A search among films with (10-10) faces that contain phosphorus for a wanted value of minimum direct gap

The aim was to find, among 10 films with (10-10) faces that contain phosphorus, a crystal whose minimum direct gap is 0.963 eV to within 0.040 eV. Each candidate was calculated separately using PBE in the unnamed code.

Listed here is the mean nearest-neighbour distance of each candidate, as obtained in earlier calculations.

```
candidate             crystal structure    film  mean nearest-neighbour distance (Å)
AlP(10-10)                     wurtzite   6.7 Å                                2.315
LiMgP(10-10)                      P-62m  11.3 Å                                2.530
Al6As5P(10-10)                     P31m   6.0 Å                                2.432
Ga5InAs3P3(10-10)                  P31m  18.1 Å                                2.417
GaP(10-10)                     wurtzite  13.5 Å                                2.349
In6Sb3AsP2(10-10)                  P31m  13.4 Å                                2.655
AlGa2In3As3P3(10-10)               P31m   6.2 Å                                2.452
In6SbAs2P3(10-10)                  P31m   6.5 Å                                2.598
Al3In3Sb2AsP3(10-10)               P31m  18.9 Å                                2.519
Ga6Sb3AsP2(10-10)                  P31m   6.2 Å                                2.454
```

Among films with (10-10) faces that contain phosphorus, a larger mean nearest-neighbour distance has generally gone together with a smaller minimum direct gap in earlier results. The selection here is guided accordingly. The first candidate is Al6As5P(10-10), with a calculated minimum direct gap of 1.351 eV. That is too high, so the next candidate should have a larger mean nearest-neighbour distance: Al3In3Sb2AsP3(10-10), at 2.519 Å. It gave 0.628 eV. A linear estimate from the last two results points to a mean nearest-neighbour distance near 2.479 Å. The closest remaining candidate is Ga6Sb3AsP2(10-10), at 2.454 Å, which gives 0.953 eV. With this result, the crystal sought has been found, after three runs.